### NbW3S8 (P-6m2): determination of the pressure required for a specified lattice parameter a

At what pressure does NbW3S8 (P-6m2) have a lattice parameter a of 3.189 Å, within 0.001 Å? This is determined by calculation, using GFN1-xTB in tblite 0.8.0. Only the settings 0, 0.5, 1 and 1.5 GPa are available for calculation.

The initial run was made at 0 GPa and gave 3.207 Å. It is known that pressure usually shortens the lattice parameters. As the present value is too high, the next run uses 1 GPa, which returns 3.195 Å. Drawing a straight line through the two most recent results puts the target near 1.50 GPa. At 1.5 GPa, the closest available setting, the result is 3.189 Å. The value falls within tolerance, which concludes the search after three runs.